Screening of crystals that contain molybdenum by formation energy

The aim was to find which of 12 crystals that contain molybdenum had a formation energy of -0.13 eV/atom, within 0.02 eV/atom. The formation energy was calculated for one candidate at a time with PET-MAD-S 1.6 in UPET. The table below lists the volume per atom of each candidate, taken from earlier calculations.

| candidate | structure | volume per atom (Å³) |
|---|---|---|
| Mo2AsP3 | Cm | 15.39 |
| ScHfW2Mo2 | Imm2 | 18.20 |
| PtRhMo6 | P4/mmm | 15.26 |
| Mg2MoC2F | P-6m2 | 12.01 |
| Mo2N | R-3m | 11.92 |
| Ta2W3MoN6 | Amm2 | 10.34 |
| Hf2Mo2C3 | R3m | 12.52 |
| NbMo3C2N2 | Pmm2 | 10.51 |
| HfWMoC2 | R3m | 12.47 |
| PtMoS4 | Imma | 19.53 |
| TaMo3 | P4/mmm | 16.22 |
| WMo3 | Immm | 15.87 |

Earlier results for crystals that contain molybdenum showed that those with a larger volume per atom mostly had a higher formation energy. This guided the choice of candidates.

First, ScHfW2Mo2 was calculated: -0.09 eV/atom.

Being too high, the result pointed to a smaller volume per atom. TaMo3 (16.22 Å³) was calculated next and gave -0.12 eV/atom.

This was the crystal that was sought, and the search stopped after two runs.